Question: at which strain along [010] under uniaxial stress does the uniaxial stress of ZrAlCu (Imma) reach 2.226 GPa, within 0.500 GPa? Answered with PET-OMAD-S calculations in UPET. Only the settings -3, -1.5, +1.5 and +3 % are open for runs.

Run 1 at -3 % yields -5.605 GPa. So far the result is too low. Because more stretching needs more tensile stress, the search moves to -1.5 %. The result there is -2.744 GPa. From a linear estimate, the target lies at about +1.1 %. Running the nearest setting, +1.5 %: 2.545 GPa. This is within the tolerance, so the search ends.